### Finding a crystal with a chosen volume per atom among crystals that contain molybdenum

Which of these 15 crystals that contain molybdenum has a volume per atom of 20.3 Å³, within 0.4 Å³? I calculate the volume per atom one candidate at a time, with rev-vdW-DF2 in VASP 6.6.1. I already have the mean atomic mass for each candidate. It is listed here:

| candidate | mean atomic mass (u) |
|---|---|
| V2WMoS8 (P-6m2) | 53.18 |
| CrMoSe2S2 (P3m1) | 61.67 |
| NbMoN2 (P4/mmm) | 54.22 |
| ReMoSe4 (R3m) | 99.67 |
| W3MoTe4Se4 (Cm) | 122.81 |
| Ti2NiMo (P4/mmm) | 62.59 |
| MoTeS (P-3m1) | 85.20 |
| WMoP2Cl2 (P-6m2) | 68.77 |
| MoTeSe (P-6m2) | 100.84 |
| Mo2Sn2SeS7 (P3m1) | 61.06 |
| WMoS4 (Pmma) | 68.01 |
| ZrWMoO8 (P3m1) | 45.36 |
| PdMoTe4 (P-3m1) | 118.80 |
| MoBiN3 (P4mm) | 69.39 |
| W3MoTe8 (Pmm2) | 139.02 |

I rely on a trend seen in earlier results for crystals that contain molybdenum: a higher mean atomic mass usually means a larger volume per atom.

I begin with V2WMoS8 and get a volume per atom of 17.5 Å³.

Too low a result was obtained, and the next candidate, MoBiN3, was picked for its higher mean atomic mass of 69.39 u. Its result is 14.3 Å³.

The result for MoBiN3 moved away from the target, against the rule of thumb. So the mean atomic mass is not all that counts. I continue. As the value is below the target, PdMoTe4 is chosen next for its higher mean atomic mass of 118.80 u, and it gives 25.3 Å³.

A linear estimate gives a mean atomic mass of about 96.34 u. Among the remaining candidates, ReMoSe4 is closest with 99.67 u. It gives 20.4 Å³.

This crystal fits, which ends the search.